### Worked exercise: screening crystals that contain zirconium for a given density

Out of 10 crystals that contain zirconium, the aim was to find one with a density of 3.80 g/cm³, allowing 0.10 g/cm³. Candidates were calculated one after another with PBE+D3(BJ) in VASP 6.6.1.

The mean atomic mass of each candidate was already known and was listed in the table below.

```
candidate,mean atomic mass (u)
ZrHfSe4 (P-3m1),98
CaLi2ZrO4 (P-3m1),26
ZrHf2Te2Se4 (C2/m),113
ZrPbTe4 (Cmc2_1),135
ZrSnSe2S2 (Pm),72
ZrS2 (I4_1/amd),52
ZrGePb2O6 (Amm2),67
Zr2HfTaSe8 (C2/m),98
ZrHf2S6 (C2/m),71
ZrHfSe2S2 (Cm),82
```

The choice was guided by earlier results for crystals that contain zirconium: among them, a higher mean atomic mass mostly came with a higher density.

A first run was made for ZrHf2S6, giving 5.47 g/cm³. Being too high, the result led to the choice of ZrS2, a crystal with a lower mean atomic mass of 52 u, which yielded 3.77 g/cm³. This crystal met the target within the tolerance, and the search ended after two runs.